Calculations with PBEsol in Quantum ESPRESSO 7.5 are used to find the biaxial strain in the (100) plane at which the minimum direct gap of Y2Si2O7 (C2/m) comes to 4.787 eV, within 0.010 eV. The runs are limited to -3, -2, -1 and 0 %, and no other settings can be calculated.

A first run was made at 0 %, giving 4.847 eV. The first run used an extreme setting and gave too high a value. The search can therefore proceed in one direction only, and -2 % is selected next. The result is 4.809 eV. According to a straight line through the last two points, the target lies at about -3.2 %. A run at the nearest setting, -3 %, yielded 4.760 eV. The search is concluded without a suitable setting being found. The target, 4.787 eV, falls between the results for -3 % and -2 %, but both lie outside the tolerance. The best result is 4.809 eV, obtained with -2 %, and the target would be reached at about -2.4 % by linear interpolation.